The aim is to find which of 13 crystals that contain arsenic has a maximum zone-centre phonon frequency without LO shift of 325.3 cm⁻¹ within 20.0 cm⁻¹. Calculations with PET-MAD-S 1.6 in UPET treat the candidates one after the other. The following table collects the bulk modulus of each candidate as obtained in earlier calculations.

| candidate | bulk modulus (GPa) |
|---|---|
| ZnCdSi2As4 (I-4) | 66.43 |
| BePbAs2 (R3m) | 56.95 |
| AlIn2AsP2 (Cm) | 65.69 |
| Sr2Ag2PbAs (P-6m2) | 44.48 |
| AlGa5As4P2 (Pmm2) | 68.30 |
| GaIn3Sb2As2 (Cm) | 49.86 |
| Ba2Cu2AsP (P-6m2) | 57.04 |
| In3Sb2As (Imm2) | 46.66 |
| Al2SbAs (P4/mmm) | 74.21 |
| InBAsP (P-4m2) | 92.56 |
| InBAsN (R3m) | 118.25 |
| GaIn4Sb2As3 (R3m) | 50.15 |
| Ga5Sb2As2P (Imm2) | 59.10 |

We select candidates using earlier results for crystals that contain arsenic, in which a higher bulk modulus mostly accompanies a higher maximum zone-centre phonon frequency without LO shift.

We start with GaIn3Sb2As2 and obtain a maximum zone-centre phonon frequency without LO shift of 235.9 cm⁻¹. To bring the value up, we move to Ga5Sb2As2P, which has a higher bulk modulus (59.10 GPa). Its result is 337.1 cm⁻¹. The crystal thus meets the target of 325.3 cm⁻¹, and no further candidate is needed.